Among 12 crystals that contain phosphorus, we looked for one with a density of 3.121 g/cm³, allowing 0.100 g/cm³, and evaluated the candidates one by one with PET-OMat-S in UPET 0.3.1.

The table gives the known mean atomic mass of every candidate.

\begin{tabular}{lr}
\hline
candidate & mean atomic mass (u) \\
\hline
Mg2SiGeP4 (I-4) & 34 \\
In7Sb4P3 (Imm2) & 99 \\
Cs3GaP2 (C2/c) & 88 \\
SnP (P6\_3/mmc) & 75 \\
Na2CuP (Cmcm) & 35 \\
CaSiP2 (I-42d) & 33 \\
AlP (P6\_3/mmc) & 29 \\
AlGa3As2P2 (R3m) & 56 \\
AlGaIn3As4P (Cm) & 77 \\
Mg6Sb2AsP (C2/m) & 50 \\
Cs4Sb3P3 (Cm) & 99 \\
TaNbP2 (Cm) & 84 \\
\hline
\end{tabular}

Among crystals that contain phosphorus, a higher mean atomic mass has mostly gone with a higher density in earlier results, and this guides which candidate to try.

Starting with AlP, we obtain 2.424 g/cm³.

The value is below the target, and the next candidate therefore has a higher mean atomic mass. For Na2CuP, with 35 u, the result is 2.944 g/cm³.

This is too low, so we turned to a crystal with a higher mean atomic mass: Mg6Sb2AsP, whose mean atomic mass is 50 u, gives 3.176 g/cm³.

This is within the tolerance, so the crystal sought has been found after three runs.